# Searching crystals of space group I-4m2 for a chosen minimum direct gap

Among 11 crystals of space group I-4m2, one with a minimum direct gap of 1.58 eV within 0.10 eV is the goal. We compute the minimum direct gap candidate by candidate with PBE in GPAW. We take the geometries from an earlier relaxation with PBEsol. The following table gives the known mean atomic mass of all candidates.

```
candidate  mean atomic mass (u)
YNbO4                      41.0
GaIn2P3                    65.4
Zn3Se2S                    64.4
LaTaO4                     64.0
LuNbSi2O8                  37.7
HfTiO4                     48.4
Zn2CdTe3                  104.3
Si2Ge3Sn                   65.5
Si4SnC5                    29.1
CsScF4                     42.3
Sc2GeTe4                   96.1
```

For crystals of space group I-4m2, earlier results link a higher mean atomic mass to a smaller minimum direct gap in most cases, and the search relies on this link.

First in line is GaIn2P3, with a calculated minimum direct gap of 0.90 eV. To raise the result, the next candidate is LaTaO4, whose mean atomic mass of 64.0 u is lower. It gives 3.05 eV. The value lies above the target, and Zn3Se2S, with a higher mean atomic mass of 64.4 u, comes next. The calculation yields 1.56 eV. This crystal fits the target of 1.58 eV, and the search concludes after three runs in total.